Among 10 crystals that contain cadmium, a crystal with a minimum direct gap of 0.69 eV within 0.03 eV is sought. The minimum direct gap is calculated for one candidate at a time, with WC in PySCF 2.15.1. Structural relaxation had been carried out separately, with PBEsol, prior to these calculations. The mean atomic mass is already known for each candidate and is listed below.

```
candidate    structure  mean atomic mass (u)
Cd2SeS            P3m1                    84
Ba2CdAs2        Cmc2_1                   107
Zn2CdS3           P3m1                    57
CdTe       zinc blende                   120
CdZnS2           P-4m2                    60
ZnCdTe2          P-4m2                   108
Cd2SeS           P-4m2                    84
Zn2CdSe3          P3m1                    80
Zn2CdTe3          P3m1                   104
CdS           wurtzite                    72
```

For crystals that contain cadmium, earlier results indicate that the minimum direct gap is mostly smaller where the mean atomic mass is higher. Candidates are chosen accordingly.

1. The minimum direct gap of Zn2CdS3, taken first, comes out as 1.34 eV.
2. A higher mean atomic mass is sought because the last value is too high. The candidate Ba2CdAs2 (107 u) is taken and gives 0.41 eV.
3. As the last value lies below the target, Cd2SeS (P3m1), with a lower mean atomic mass of 84 u, follows. It yields 0.54 eV.
4. A linear estimate from the last two results places the target at a mean atomic mass near 57 u. The closest remaining candidate is CdZnS2, at 60 u, which yields 1.30 eV.
5. The last two results, joined by a straight line, point to a mean atomic mass of about 79 u. The candidate Zn2CdSe3, with 80 u, lies closest and gives 0.67 eV.

This crystal is therefore the one sought, and the search ends after five runs.